Using GPAW 26.7.0 with MS2, we calculate the effective hole mass of 8 crystals that contain sulfur one at a time until one comes within 0.1 mₑ of 0.6 mₑ.

Earlier calculations give the band gap of each candidate, as listed below.

| candidate | structure | band gap (eV) |
|---|---|---|
| BeCdSeS | R3m | 2.312 |
| Cs2AlGaS4 | C2 | 3.769 |
| Ga2CS | R3m | 1.087 |
| In4SeC2S | I-4 | 0.628 |
| CaTiSO2 | P4/mmm | 1.228 |
| In2CdS4 | spinel | 1.730 |
| Zn5CdSe2S4 | P3m1 | 1.736 |
| CsCu3S2 | P-3m1 | 1.620 |

The choice is guided by earlier results for crystals that contain sulfur: those whose band gap is larger mostly have an effective hole mass that is larger.

First up is Ga2CS, which gives 0.3 mₑ. That is too low, so we turn to a crystal with a larger band gap: CsCu3S2, whose band gap is 1.620 eV. It gives 0.6 mₑ. So this crystal is the one sought, found in two runs.